We look for a crystal with an effective hole mass of 1.4 mₑ, allowing 0.1 mₑ, among 9 crystals that contain titanium. One candidate at a time is calculated with LDA in SIESTA. The crystal structures were relaxed beforehand with PBE, a different method from the one used for the values here.

Earlier calculations give the minimum direct gap for every candidate, as listed below.

| candidate | minimum direct gap (eV) |
|---|---|
| HfTiSi2O8 (I-4m2) | 2.557 |
| Hf3Ti3N8 (Imm2) | 0.887 |
| SrTiAl2O6 (P4/mmm) | 0.831 |
| Ca2TiSnO6 (P4/mmm) | 2.381 |
| BaTiAl2O6 (P4/mmm) | 0.826 |
| SrCaTiO4 (I4mm) | 2.050 |
| ZrTiSi2O8 (I-4m2) | 2.483 |
| Ba2ZrTiO6 (P4/mmm) | 2.194 |
| TiSiC2 (P6_3mc) | 0.961 |

To choose among the candidates, we use what earlier results for crystals that contain titanium show: a larger minimum direct gap mostly comes with a larger effective hole mass. The first candidate is HfTiSi2O8, with an effective hole mass of 2.1 mₑ. That is too high, so the next candidate has a smaller minimum direct gap: SrCaTiO4, with 2.050 eV. It gives 1.4 mₑ. This crystal meets the target of 1.4 mₑ, and the search stops after two runs.